# Selecting from crystals that contain sulfur by effective electron mass

The aim is to find, among 12 crystals that contain sulfur, a crystal whose effective electron mass is 0.52 mₑ to within 0.02 mₑ. Candidates are calculated one after another using r2SCAN in the unnamed code.

Earlier calculations provide the minimum direct gap for every candidate, as given in the following table.

```
candidate	structure	minimum direct gap (eV)
Li2S	antifluorite	4.96
CuInS2	P-4m2	0.32
ZnAu2SiSe2S2	C2	1.22
MgHg4S5	I-4m2	0.38
Zn6Te3Se2S	P3m1	0.95
AlGaS5	I-4	2.45
Al4CdAs4S	R3m	2.05
Zn5TeSeS3	R3m	0.75
Ca2CdHgS4	P3m1	1.21
CsNa3S2	C2/m	2.43
Ca3Zn2CdSe3S3	P31m	2.05
ZnSO4	F-43m	5.27
```

Earlier results for crystals that contain sulfur show that those with a larger minimum direct gap mostly also have a larger effective electron mass. This relation guides the choice of the next candidate.

For the first candidate, Zn6Te3Se2S, the effective electron mass comes out as 0.15 mₑ.

The last value being too low, Li2S follows, with a larger minimum direct gap of 4.96 eV. It returns 0.40 mₑ.

The result is too low, so a crystal with a larger minimum direct gap is taken next: ZnSO4, with a minimum direct gap of 5.27 eV. It gives 0.52 mₑ.

With this result inside the tolerance, the crystal is identified and the search stops.